The aim is to find, among 9 rhodium-doped crystals, a crystal whose change in volume per atom is -0.572 % within 0.080 %. We calculate one candidate after another, using PET-OMAD-S in UPET 0.3.1. Earlier calculations provide the distance to the site's neighbours of every candidate. We collect them in the following table.

| candidate | crystal structure | defect | mean distance to neighbours (Å) |
|---|---|---|---|
| TaC | rock salt | Rh-doped, cell of 32 atoms | 2.19 |
| CuInS2 | I-42d | Rh-doped, cell of 32 atoms | 2.29 |
| Au5Sn | R32 | Rh-doped, cell of 24 atoms | 2.86 |
| Ge | diamond | Rh-doped, cell of 32 atoms | 2.35 |
| InCuSe2 | I-42d | Rh-doped, cell of 32 atoms | 2.40 |
| BaSi2 | Pnma | Rh-doped, cell of 24 atoms | 2.49 |
| TiN | rock salt | Rh-doped, cell of 32 atoms | 2.12 |
| TiIrO4 | Cmmm | Rh-doped, cell of 24 atoms | 1.98 |
| Ag | fcc | Rh-doped, cell of 27 atoms | 2.84 |

To choose the next candidate, we rely on a trend seen in earlier results for rhodium-doped crystals: a larger distance to the site's neighbours mostly comes with a smaller change in volume per atom.

The first candidate is Rh-doped CuInS2, and its change in volume per atom comes out as -2.435 %.

Too low, so we move to a smaller distance to the site's neighbours and try Rh-doped TiIrO4 (1.98 Å). Its result is -0.358 %.

Too high, so we move to a larger distance to the site's neighbours and try Rh-doped TiN (2.12 Å). Its result is 0.527 %.

Rh-doped TiN takes us further from the target, which the rule of thumb does not predict. The distance to the site's neighbours alone does not decide the outcome, so the search goes on. To bring the result down, we choose Rh-doped TaC, whose distance to the site's neighbours is larger at 2.19 Å. The calculation gives -0.614 %.

Its value matches the target of -0.572 % within the tolerance, so this is the crystal the search was meant to find.